Finding the pressure that gives ZnCu (CsCl type) the wanted density

At which pressure does the density of ZnCu (CsCl type) reach 8.17 g/cm³, within 0.03 g/cm³? To answer this, we ran PBE calculations in the unnamed code. The available runs cover -2, -1, 0, 7, 50, 75 and 100 GPa, and nothing in between or beyond.

Starting at 0 GPa, we get 8.22 g/cm³. So far the result is too high. We know that pressure raises the density, so the search moves to -2 GPa. That run gives 8.08 g/cm³. From the last two runs, a linear estimate gives roughly -0.7 GPa. The next run is at -1 GPa, the nearest available, and gives 8.15 g/cm³. That result is within the tolerance, which ends the search.